Problem: find the pressure for which the volume per atom of AlGa5Sb6 (P3m1) equals 29.11 Å³ within a tolerance of 0.20 Å³. Calculations use PBE in VASP 6.6.1. Consider only 0, 1.5, 3, 4.5 and 6 GPa, since runs at any other setting are not possible here.

A first calculation at 0 GPa gives 30.10 Å³. With the value too high, the next setting is chosen on the side indicated by the fact that pressure lowers the volume per atom. This is 1.5 GPa, and the result is 29.12 Å³. The value is accepted. In total, two runs were made.